Which of 12 crystals that contain sulfur has a basal-plane thermal expansion coefficient at 300 K of 13.4 ×10⁻⁶/K, within 0.9 ×10⁻⁶/K? Each candidate is calculated in turn. The calculations use PBEsol in VASP.

For each candidate, the bulk modulus is known from previous calculations. The table collects these values.

| candidate | structure | bulk modulus (GPa) |
|---|---|---|
| KBiS2 | R-3m | 42.0 |
| ZnBeS2 | P-4m2 | 87.9 |
| NaInS2 | R-3m | 51.4 |
| ZnHgS2 | P3m1 | 66.4 |
| BeSO4 | I-4 | 31.7 |
| MgCdSeS | P3m1 | 53.7 |
| RbLiS | P4/nmm | 27.2 |
| NaNbS2 | P6_3/mmc | 83.1 |
| PdS | P4_2/mmc | 115.5 |
| RbLaS2 | R-3m | 40.7 |
| SnPb2Se2S | I4mm | 55.5 |
| NaLiS | P4/nmm | 37.4 |

The candidates are crystals that contain sulfur. For such crystals that contain sulfur, earlier results link a higher bulk modulus with a smaller basal-plane thermal expansion coefficient at 300 K in most cases. The choice relies on this link. A first calculation for MgCdSeS gives 5.1 ×10⁻⁶/K. This lies below the target. The search moves to a lower bulk modulus. The candidate is RbLiS (27.2 GPa), and it gives 28.7 ×10⁻⁶/K. The last two results define a straight line. It reaches the target at a bulk modulus of roughly 44.4 GPa. KBiS2, at 42.0 GPa, is the nearest remaining crystal. It yields 18.0 ×10⁻⁶/K. Drawn straight through the last two results, the line meets the target near 48.4 GPa in bulk modulus. NaInS2 comes nearest of the rest, at 51.4 GPa. The value is 14.6 ×10⁻⁶/K. No crystal was found. By the guiding rule, the bulk modulus should lie between 51.4 GPa and 53.7 GPa. None of the remaining candidates has a bulk modulus in that window. The nearest value was 14.6 ×10⁻⁶/K, for NaInS2. The target was 13.4 ×10⁻⁶/K.